Which strain along [001] under uniaxial stress puts the uniaxial stress of Na4LiBr5 (I4/mmm) at −0.19 GPa, allowing 0.03 GPa either way? Runs with PBE in the unnamed code provide the answer. The calculations could be run only at -1, -0.5, +0.5 and +1 %.

We start at −1 %. The result is −0.37 GPa. A known effect guides the next step: more stretching needs more tensile stress. The value so far is too low. So the search moves to +0.5 %. That run gives 0.17 GPa. A straight line through the last two runs reaches the target at about −0.50 %. The nearest available setting is −0.5 %, which gives −0.18 GPa. The value at −0.5 % is −0.18 GPa, close enough to −0.19 GPa. The whole search needed three runs.